I want to find the strain along [001] under uniaxial stress at which Ge (diamond) has a uniaxial stress of 2.296 GPa, within 0.200 GPa. For this I use Tersoff in LAMMPS 22 Jul 2025. My calculations are limited to the following settings: -2, -1, +1 and +2 %.

At -1 % I obtain -1.166 GPa. The current result is too low. I use the fact that more stretching needs more tensile stress, so +1 % is the natural next step. It gives 1.171 GPa. If the value changed linearly, the target would be reached at about +2.0 %. The closest available setting is +2 %. It gives 2.330 GPa. The result lies within the tolerance of the target, so I am done after three runs.